The lattice parameter a of PdTe2 (CdI2 type) is calculated at several values of pressure with PBEsol in the unnamed code, until it reaches 4.0259 Å to within 0.0020 Å. Results can only be obtained for 0, 1, 2 and 3 GPa.

Starting at 0 GPa, the result is 4.0399 Å. At this stage the result is too high. It is known that pressure usually shortens the lattice parameters, so the search moved to 2 GPa, which gave 4.0152 Å. The last two runs, joined by a straight line, reach the target at approximately 1.1 GPa. The next run is therefore at 1 GPa, which gives 4.0270 Å. The result is within the tolerance, and no further runs are needed.